Search over biaxial strain in the (100) plane for a target density of BaSrTi2O6 (P4/mmm)

This search looks for the biaxial strain in the (100) plane that gives BaSrTi2O6 (P4/mmm) a density of 5.48 g/cm³, within 0.01 g/cm³. All runs use rigid-ion Morse in LAMMPS. Calculations can be done for -0.75, 0, +0.75 and +1.5 % and for no other settings.

The search starts at 0 %, which gives 5.56 g/cm³. The result is too high. From physics, stretching a crystal usually lowers its density. That points to +1.5 % as the next setting. +1.5 % gives 5.48 g/cm³. The value is within the tolerance. The target was 5.48 g/cm³. Runs made: two runs.